Here the pressure is varied until the minimum direct gap of Li2Te (antifluorite) lies within 0.01 eV of 3.26 eV. Every run uses PBEsol and the program GPAW. All geometries were taken from earlier relaxations with r2SCAN. The calculations can be carried out only at the following settings: 0, 0.5, 1 and 2 GPa.

We begin at 0 GPa and obtain 3.12 eV. With the first run made at a limit of the range and its value too low, settings on only one side are left for consideration. 0.5 GPa is selected next. The result is 3.18 eV. A straight line through the last two runs reaches the target at about 1.17 GPa. The nearest available setting is 1 GPa, which gives 3.26 eV. This meets the target of 3.26 eV within the tolerance, and the search ends after three runs.